### Screening crystals of space group P3m1 that contain sulfur for a target density

The task is to find which of 12 crystals of space group P3m1 that contain sulfur has a density of 4.4 g/cm³, within 0.2 g/cm³. The density is calculated for one candidate at a time with PBEsol in VASP 6.6.1. The known mean atomic mass of the candidates is as follows.

```
candidate     mean atomic mass (u)
Pb6Te3Se2S                  151.33
Mg3Se2S                      43.82
CdCuS2                       60.02
LiInS2                       46.47
Mg2ZnCdS4                    44.33
Zn8SeS7                      51.65
ZnCd3S4                      66.36
ZnCd7S8                      69.30
Mg3CdS4                      39.20
ZrMoCS                       57.81
Hg4Te2SeS                   146.07
MgZnCd2Se2S2                 67.07
```

In crystals of space group P3m1 that contain sulfur, the density is mostly higher when the mean atomic mass is higher, as earlier results show. The search uses this trend to pick candidates. The first run, for Hg4Te2SeS, yields a density of 7.9 g/cm³. The result is too high, so the next candidate has a lower mean atomic mass: ZnCd3S4, with 66.36 u. It gives 4.7 g/cm³. Drawing a straight line through the last two results places the target near a mean atomic mass of 58.89 u. Next is ZrMoCS (57.81 u), which gives 7.0 g/cm³. The result for ZrMoCS moved away from the target, against the rule of thumb, so mean atomic mass is not all that counts. The search continues. Since the value is above the target, a crystal with a lower mean atomic mass is chosen next. This is Mg3CdS4, at 39.20 u, and it gives 2.8 g/cm³. Linear estimate from the last two results: a mean atomic mass of about 46.29 u. Nearest candidate left: LiInS2, with 46.47 u, giving 3.4 g/cm³. The result is too low, so the next candidate has a higher mean atomic mass: Zn8SeS7, with 51.65 u. It gives 4.4 g/cm³. That is within the tolerance, which ends the search with this crystal.